Search among crystals that contain silver for a prescribed density

Target: a density of 7.16 g/cm³ within 0.30 g/cm³, among 14 crystals that contain silver. Each candidate was calculated individually with PBE using VASP 6.6.1. The candidates and their known values of mean atomic mass are given in the table below.

| candidate | mean atomic mass (u) |
|---|---|
| Ag3Pd3Sn2 (R-3m) | 110.0 |
| YAgAs2 (P4/nmm) | 86.7 |
| LiAgH2 (Pmn2_1) | 29.2 |
| LiCuAg6O4 (I222) | 65.1 |
| KTaAg2S4 (I-42m) | 70.5 |
| AgPb3 (Cu3Au type) | 182.4 |
| GaIn3Ag3Au (Amm2) | 116.8 |
| CoAg3 (Cu3Au type) | 95.6 |
| AlAgTe2 (I-42d) | 97.5 |
| AgW (Cmmm) | 145.9 |
| Ag3Au3Sn2 (Pm) | 144.0 |
| LiAg (R-3m) | 57.4 |
| LiAgF2 (P3m1) | 38.2 |
| Y6MgAg (P-6m2) | 83.2 |

The choice of candidates relied on earlier results for crystals that contain silver, in which the density is mostly higher where the mean atomic mass is higher.

For LiAgH2, the first candidate, the calculated density is 4.56 g/cm³.

The result is too low. The next candidate, LiCuAg6O4, has a higher mean atomic mass (65.1 u) and gives 7.30 g/cm³.

With this result within the tolerance, the search is complete. It required two runs.